There are 9 crystals that contain boron to choose from, and the aim is a volume per atom of 10.4 Å³, within 0.3 Å³. Each candidate's volume per atom is computed separately at the PBE level in VASP.

For each candidate, the mean atomic mass is available beforehand, as shown below.

| candidate | structure | mean atomic mass (u) |
|---|---|---|
| Zr3VB4 | Pm | 46 |
| La8Ni5B12 | C2/m | 61 |
| Y2Al5BN8 | P3m1 | 27 |
| Fe2PtBC | Cmcm | 66 |
| V3Cr12Ni8B6 | Fm-3m | 45 |
| Al3Ga2BN6 | P3m1 | 26 |
| La2VOs2B2 | C2/c | 104 |
| Nd5Co21B4 | P6/mmm | 67 |
| Al5BN6 | R32 | 19 |

Earlier results for crystals that contain boron show that those with a higher mean atomic mass mostly have a larger volume per atom, and this guides the choice of candidate.

The first candidate is Zr3VB4, whose volume per atom comes out at 12.5 Å³.

This is too high, so a crystal with a lower mean atomic mass is taken next: Al3Ga2BN6, whose mean atomic mass is 26 u. It gives 10.3 Å³.

This crystal therefore meets the requirement, and the search is complete.